To locate the biaxial strain in the (001) plane at which CuPd (CsCl type) attains a density of 10.317 g/cm³ within 0.007 g/cm³, we performed PBE calculations in VASP at several settings. The setup permits computations at -2.4, -1.2, 0, +1.2 and +2.4 %, and no further settings are included in the series.

At 0 %, the starting point of the search, the result is 10.297 g/cm³. As the current result is too low and stretching a crystal usually lowers its density, the search continues on the side this indicates, with −2.4 %. That run gives 10.345 g/cm³.

A straight line through the last two runs reaches the target at about −1.0 %. The nearest available setting is −1.2 %, and there the calculation gives 10.332 g/cm³. Between the neighbouring settings −1.2 % and 0 % the result passes the target of 10.317 g/cm³, but neither lies within the tolerance, so no setting is found. The nearest is −1.2 %, which gives 10.332 g/cm³. A linear interpolation between the two results reaches the target at roughly −0.7 %.